**Searching films with (110) faces for a given ionisation energy**

We have 10 films with (110) faces, and we want the one whose ionisation energy comes to 7.157 eV, give or take 0.080 eV. Each candidate gets its own HSE06@PBE calculation in GPAW 26.7.0. These calculations use structures that were relaxed with a different method, r2SCAN. Each candidate's band gap is already known from earlier calculations, and the table collects them:

<table>
<tr><th>candidate</th><th>crystal structure</th><th>film</th><th>band gap (eV)</th></tr>
<tr><td>MgSnAs2(110)</td><td>I-42d</td><td>4.3 Å</td><td>1.9</td></tr>
<tr><td>Sr2SeS(110)</td><td>P4/mmm</td><td>6.2 Å</td><td>3.7</td></tr>
<tr><td>Cd3TeSe2(110)</td><td>Cmc2_1</td><td>4.3 Å</td><td>2.9</td></tr>
<tr><td>CsTlICl(110)</td><td>P4mm</td><td>13.7 Å</td><td>3.7</td></tr>
<tr><td>BeS(110)</td><td>zinc blende</td><td>10.3 Å</td><td>3.9</td></tr>
<tr><td>GeSnSe2(110)</td><td>Cmc2_1</td><td>12.5 Å</td><td>1.6</td></tr>
<tr><td>RbNaF2(110)</td><td>P4/mmm</td><td>13.2 Å</td><td>6.5</td></tr>
<tr><td>ZrO2(110)</td><td>I4_1/amd</td><td>7.1 Å</td><td>5.2</td></tr>
<tr><td>AgGaS2(110)</td><td>I-42d</td><td>6.1 Å</td><td>3.0</td></tr>
<tr><td>ZnSiP2(110)</td><td>I-42d</td><td>7.6 Å</td><td>1.7</td></tr>
</table>

Among films with (110) faces, earlier results show that a larger band gap mostly comes with a higher ionisation energy. This guides which candidate we try next.

Starting with RbNaF2(110), the ionisation energy is 7.258 eV. The result exceeds the target. The next choice, ZrO2(110), has a smaller band gap of 5.2 eV and gives 7.106 eV. That matches the target of 7.157 eV, and we can stop after two runs.